The task is to find, among 10 films with (001) faces, a crystal whose ionisation energy is 4.85 eV within 0.10 eV. Each candidate is calculated in turn with PBEsol, using GPAW 26.7.0. From earlier calculations, the candidates have the following band gaps:

```
candidate,crystal structure,film,band gap (eV)
Ta2ZnO6(001),C2,11.7 Å,3.89
RhSbS(001),P2_13,12.0 Å,0.26
Hf3Si2O10(001),–,"8 Å, Si at the surface",3.38
NaClO4(001),Cmcm,10.7 Å,5.63
CsSbO2(001),C2/c,4.7 Å,2.48
CsSrBr3(001),Pnma,12.1 Å,4.05
Sc2TaNbO8(001),Immm,10.3 Å,2.05
NaSb(001),P2_1/c,11.0 Å,0.82
AlN(001),rock salt,8.1 Å,3.34
BaCl2(001),Pnma,18.7 Å,5.00
```

The choice of candidate rests on a trend from earlier results for films with (001) faces. Those with a larger band gap mostly show a higher ionisation energy. First comes CsSrBr3(001), whose ionisation energy is 6.57 eV. Above the target: the next choice is Sc2TaNbO8(001), with a smaller band gap of 2.05 eV, giving 7.07 eV. Against the rule of thumb, Sc2TaNbO8(001) moved the value away from the target. The band gap alone does not decide the outcome. To bring the result down, we pick a crystal with a smaller band gap, namely RhSbS(001) at 0.26 eV. The calculation gives 4.88 eV. This crystal is the one sought, and the search ends.